For MoSe2 (P6_3/mmc), we looked for the number of layers at which the band gap was 0.798 eV, give or take 0.040 eV. We ran WC in GPAW at one setting after another. All structures had been relaxed with PBE+D3(BJ) before we ran the calculations described here. We restricted ourselves to 1, 2, 3 and 5 layers, because no calculations could be carried out at any other setting.

We began with a run at 3 layers, which gave 0.886 eV.

The result was too high. With only one point we could not know which way to go, so a second run at 1 layer followed. It gave 1.541 eV.

The value moved in the wrong direction, so the next run was on the other side, at 5 layers. It gave 0.780 eV.

That result fell within the tolerance of the target, and we ended the search after three runs.

Here are all of the runs from this walkthrough, listed in the order they were made.

```
layers  band gap (eV)
3               0.886
1               1.541
5               0.780
```